Here is our question. At which pressure does the lattice parameter b of Ni2SiGe (P2_1/m) reach 3.380 Å, within 0.002 Å? We answer it with PBEsol calculations in VASP 6.6.1. Only the following settings can be chosen for a run: 0, 2.5, 5 and 7.5 GPa.

The first run is at 5 GPa. It gives 3.391 Å.

The current value is too high. Here the physics helps, since pressure usually shortens the lattice parameters. The next setting is therefore 7.5 GPa. It gives 3.381 Å. We are done. The run at 7.5 GPa gives 3.381 Å, close enough to 3.380 Å. In total we needed two runs.